For CdCN2 (R-3m), the question was at which biaxial strain in the (0001) plane its in-plane stress would equal −0.633 GPa, within 0.100 GPa. It was answered with PBEsol calculations run in the unnamed plane-wave code. The calculations could be set up only at the following settings: -1, -0.5, +0.5 and +1 %.

A first run was made at +0.5 %, giving 0.647 GPa. The value so far was too high. Since more stretching needs more tensile stress, the next run used −0.5 %, which gave −0.665 GPa.

That value was close enough to −0.633 GPa, and the search stopped there, having taken two runs. Interpolating between the runs put exactly −0.633 GPa at about −0.476 %.